This page follows a search among 11 crystals of two elements for a band gap of 5.93 eV, within 0.20 eV. Each candidate gets its own r2SCAN calculation in Quantum ESPRESSO. All structures come from a prior relaxation with r2SCAN+D3(BJ). The known mean atomic mass of every candidate appears in the following table.

```
candidate    structure  mean atomic mass (u)
HgS        zinc blende                116.33
HgS             P3_121                116.33
HgS             P3_221                116.33
YI               P-3m1                107.90
PtS2         CdI2 type                 86.40
HgO               Pnma                108.29
ZrS2         CdI2 type                 51.78
CdCl2             R-3m                 61.10
BeI2              Ibam                 87.60
HgO             P3_121                108.29
BeCl2             Ibam                 26.64
```

For crystals of two elements, earlier results link a higher mean atomic mass to a smaller band gap in most cases, and we pick candidates accordingly.

The first candidate is HgS (P3_121), and its band gap comes out as 0.00 eV. The result is too low. Next comes ZrS2, whose mean atomic mass is lower at 51.78 u, and it yields 1.20 eV. We need a higher result, so we take BeCl2, with a lower mean atomic mass of 26.64 u. The calculation gives 7.14 eV. The search ends here without a match. The results so far and the search rule place the wanted crystal at a mean atomic mass between 26.64 u and 51.78 u, but none of the untried candidates falls in that range. The closest result is that of BeCl2, at 7.14 eV.